Locating a crystal with a set mean nearest-neighbour distance among crystals of three elements

Which of 9 crystals of three elements has a mean nearest-neighbour distance of 2.686 Å, within 0.030 Å? The mean nearest-neighbour distance is calculated with PET-OMAD-S in UPET 0.3.1, one candidate at a time.

For all candidates the mean atomic mass is known and listed below.

| candidate | structure | mean atomic mass (u) |
|---|---|---|
| LaScSn | I4/mmm | 100.9 |
| SiGe2Pb | I-42d | 95.1 |
| Al3AsN2 | P3m1 | 30.6 |
| Mg2ZnO3 | C2/m | 27.0 |
| AgBS2 | I-42d | 45.7 |
| In4SbP3 | I-42m | 84.2 |
| Nb6SnSb | Pm-3 | 99.7 |
| Ag2AuSn | Pmm2 | 132.9 |
| MgCdF4 | Cmmm | 35.5 |

Among crystals of three elements, those with a higher mean atomic mass have mostly had a larger mean nearest-neighbour distance in earlier results, and the search uses this.

The search starts with In4SbP3, which gives 2.580 Å. The value falls short of the target, so the next candidate has a higher mean atomic mass. SiGe2Pb, at 95.1 u, gives 2.491 Å. Against the rule of thumb, SiGe2Pb moved the result away from the target. The mean atomic mass does not decide alone. With the value too low, a higher mean atomic mass is sought, and LaScSn (100.9 u) is selected. It returns 3.132 Å. The value lies above the target, so Nb6SnSb is chosen for its lower mean atomic mass, 99.7 u. It yields 2.694 Å. This is within the tolerance, and the search stops at this crystal after four runs.